## Solution: choosing the biaxial strain in the (0001) plane that gives Co6WMo (P-6m2) its wanted in-plane stress

The task is to find the biaxial strain in the (0001) plane at which Co6WMo (P-6m2) has an in-plane stress of 5.8 GPa, within 0.6 GPa. The runs use PBEsol in GPAW. At settings other than -1, -0.5, +0.5 and +1 %, no runs are possible.

At -1 %, the first run gives -6.5 GPa.

The value so far is too low. Since more stretching needs more tensile stress, the next setting is -0.5 %, which gives -3.2 GPa.

A straight line through the last two runs reaches the target at about +0.86 %. The nearest available setting is +1 %, which gives 5.9 GPa.

The search therefore ends here, after three runs, with a result close enough to 5.8 GPa.